Among 9 crystals that contain aluminium, I look for one with a minimum direct gap of 1.19 eV, allowing 0.09 eV either way. Each candidate is calculated separately with PBEsol in VASP.

For each candidate, the mean nearest-neighbour distance is known from earlier calculations and is given here.

| candidate | structure | mean nearest-neighbour distance (Å) |
|---|---|---|
| AlSbO4 | P-42_1m | 1.902 |
| Y2AlInN4 | P-4m2 | 2.115 |
| YAl2InN4 | P-42m | 1.996 |
| ScAlCu2O4 | C2/m | 1.873 |
| Al3GaAs2P2 | P-4m2 | 2.404 |
| AlGaBi2O6 | R3 | 1.995 |
| Al3GaIn2P6 | Cm | 2.387 |
| Y2AlIn3N6 | Cm | 2.189 |
| HfTiAl4O10 | Amm2 | 1.868 |

Among crystals that contain aluminium, a larger mean nearest-neighbour distance mostly goes with a smaller minimum direct gap, as earlier results show. This tells me which candidate to try.

I start with Y2AlIn3N6, whose minimum direct gap comes out as 0.62 eV.

Since the value is too low, I choose a crystal with a smaller mean nearest-neighbour distance, namely AlGaBi2O6 at 1.995 Å. Its result is 3.11 eV.

If I draw a straight line through the last two results, the target falls at a mean nearest-neighbour distance of about 2.145 Å. The closest remaining candidate is Y2AlInN4, at 2.115 Å, and it yields 0.88 eV.

To bring the value up, I go to a crystal with a smaller mean nearest-neighbour distance: YAl2InN4 (1.996 Å). It gives 1.85 eV.

After four runs, I end the search here. Going by the results so far and the rule I used to choose candidates, the crystal I am looking for should have a mean nearest-neighbour distance between 1.996 Å and 2.115 Å. None of the crystals I have not yet tried falls in that range. The closest I came was Y2AlInN4, with 0.88 eV.